Using the unnamed code with PBEsol, we calculate the ionisation energy of one candidate at a time until one of the 12 films with (010) faces comes within 0.1 eV of 6.6 eV. The table below lists the band gap of each candidate, taken from earlier calculations.

```
candidate         crystal structure    film  band gap (eV)
Cd4PbS5(010)                   C2/m   7.8 Å           0.81
HfTiO4(010)                      Pc  14.8 Å           2.96
GaIn4Sb3As2(010)                 Cm   6.7 Å           0.16
Sr2ZnBiP(010)                P2_1/m   6.7 Å           0.74
AlGa3As2P2(010)                  Cm   5.9 Å           0.25
AlGa3P2N2(010)                   Cm   7.0 Å           1.65
Ga2In2BiP3(010)                  Cm  10.2 Å           0.63
KNa2Cl3(010)                   Immm  11.8 Å           4.94
SiO2(010)                    Pna2_1  10.6 Å           3.76
CdSbS2Br(010)                  C2/m   5.9 Å           0.99
Cu2SiSe3(010)                    Cc  11.6 Å           0.23
Mg5Se2S3(010)                    Cm   4.1 Å           3.32
```

The search is guided by a trend seen in earlier results for films with (010) faces, where a larger band gap mostly goes with a higher ionisation energy.

The search starts at Cu2SiSe3(010), and the ionisation energy we obtain is 5.1 eV.

To bring the result up, we pick a crystal with a larger band gap, namely AlGa3P2N2(010) at 1.65 eV. The calculation gives 5.5 eV.

That is too low, so we turn to a crystal with a larger band gap: Mg5Se2S3(010), with 3.32 eV. It gives 6.6 eV.

This result agrees with 6.6 eV within the tolerance, and the search ends with this crystal after three runs.